### A screen of crystals that contain thallium by volume per atom

This page records a search among 10 crystals that contain thallium for a volume per atom of 16.152 Å³ (tolerance 0.600 Å³). Each candidate was calculated individually with SevenNet-l3i5 as implemented in SevenNet 0.13.0.

The following table gives the previously known mean atomic mass for every candidate.

| candidate | mean atomic mass (u) |
|---|---|
| LiZn2Tl (I4/mmm) | 86 |
| Ti3TlN (Pm-3m) | 72 |
| Tl2SnI6 (Fm-3m) | 143 |
| TlPd6BBi (P-6) | 118 |
| Tl3As5O9 (P31m) | 67 |
| TlBiSeS (P4/mmm) | 131 |
| LaTa2TlO7 (P4/mmm) | 74 |
| Nd3Tl (Cu3Au type) | 159 |
| TlAgTe (Pnma) | 147 |
| Tl3IrF6 (Fm-3m) | 92 |

Within crystals that contain thallium, the mean atomic mass and the volume per atom have mostly risen together in earlier results, those with a higher mean atomic mass having a larger volume per atom. The next candidate is chosen accordingly.

The first candidate is TlBiSeS, whose volume per atom comes out as 27.601 Å³. The value lies above the target. Tl3IrF6, whose mean atomic mass is lower at 92 u, is therefore calculated next and gives 20.240 Å³. Linear estimate from the last two points: target at a mean atomic mass of about 70 u. Closest remaining candidate: Ti3TlN, at 72 u. Result: 14.957 Å³. The last two results define a straight line. It reaches the target at a mean atomic mass of about 77 u. Among those left, LaTa2TlO7 is closest, at 74 u, and gives 15.740 Å³. This is the crystal that was looked for, and the search concludes after four runs.